## Searching crystals of space group P-6m2 for a wanted maximum zone-centre phonon frequency without LO shift

The task is to find a crystal among 14 crystals of space group P-6m2 whose maximum zone-centre phonon frequency without LO shift is 743 cm⁻¹. A deviation of 20 cm⁻¹ is allowed. We calculate one candidate after another with PET-MAD-S 1.6 in UPET. Earlier calculations give the mean nearest-neighbour distance of every candidate. These values are listed below.

\begin{tabular}{lr}
\hline
candidate & mean nearest-neighbour distance (Å) \\
\hline
BaLu2Ta & 3.145 \\
BaLu2Ti & 3.151 \\
CuPd2Sb & 2.624 \\
La2BrNF2 & 2.539 \\
Sr2Ag2SbAs & 2.924 \\
K2Be2SbAs & 2.715 \\
Li2Be2SbAs & 2.499 \\
TaMo2CN2 & 2.200 \\
Ga5Hg & 2.925 \\
Ta2InSnS4 & 2.557 \\
Na2Be2SbAs & 2.596 \\
Li2TaAgO4 & 2.005 \\
HfRuN2 & 2.202 \\
AlRuWC & 2.241 \\
\hline
\end{tabular}

Earlier results for crystals of space group P-6m2 show a trend. Those with a larger mean nearest-neighbour distance mostly have a lower maximum zone-centre phonon frequency without LO shift. We use this to choose the next candidate. First comes BaLu2Ti. The calculated maximum zone-centre phonon frequency without LO shift is 215 cm⁻¹. The last result is too low. We therefore try AlRuWC, whose mean nearest-neighbour distance of 2.241 Å is smaller. This gives 654 cm⁻¹. Draw a straight line through the last two points. It meets the target at a mean nearest-neighbour distance of about 2.057 Å. We take Li2TaAgO4, with 2.005 Å, which gives 730 cm⁻¹. The value agrees with 743 cm⁻¹ within the tolerance. So this crystal is the one we wanted.